The aim is the biaxial strain in the (0001) plane at which ZrTiN2 (P-6m2) has a mean nearest-neighbour distance of 2.166 Å, to within 0.002 Å. Calculations use LDA in GPAW. The available settings are -1.5, -0.75, 0, +0.75 and +1.5 %. No other setting can be run.

The search begins at 0 %, with a result of 2.159 Å. It is known that stretching a crystal usually moves its atoms apart. Because the current value is too low, the next run used +1.5 % and obtained 2.176 Å.

Drawing a straight line through the last two results puts the target near +0.62 %. The run at +0.75 %, the nearest setting, gives 2.167 Å. This is within the tolerance. The search is complete after three runs.